This report follows a search among 9 films that contain selenium. The target is a work function of 5.22 eV within 0.03 eV, and we calculate each candidate with LDA in SIESTA.

The candidates and their mean nearest-neighbour distances, known from earlier calculations, appear in the table.

| candidate | crystal structure | film | mean nearest-neighbour distance (Å) |
|---|---|---|---|
| Cr3Te2Se(10-10) | – | 10 Å, Se at the surface | 2.70 |
| Ru2SeO3(100) | – | 9 Å, Se at the surface | 1.99 |
| Co3Se4(001) | C2/m | 10.6 Å | 2.28 |
| Co3TeSe3(001) | – | 11 Å, Te at the surface | 2.31 |
| Cu2GeSe3(010) | Imm2 | 5.9 Å | 2.34 |
| InSe(010) | Pnnm | 11.1 Å | 2.74 |
| Pb2TeSe(11-20) | R-3m | 6.7 Å | 3.03 |
| Co3Se3S(001) | – | 11 Å, S at the surface | 2.21 |
| Ir2SeO3(100) | – | 9 Å, Se at the surface | 2.01 |

The choice follows a trend from earlier results for films that contain selenium: where the mean nearest-neighbour distance is larger, the work function is mostly smaller. We start with Ir2SeO3(100), which gives 5.34 eV. The result is too high, so we move to a crystal with a larger mean nearest-neighbour distance: Co3Se3S(001), with 2.21 Å. It gives 5.34 eV. Too high. We therefore turn to Co3TeSe3(001), whose mean nearest-neighbour distance is larger at 2.31 Å, and obtain 4.76 eV. By linear estimate from the last two results, the target lies near a mean nearest-neighbour distance of 2.23 Å. The closest remaining candidate, Co3Se4(001) at 2.28 Å, gives 5.22 eV. The result identifies this crystal as the one sought, which completes the search.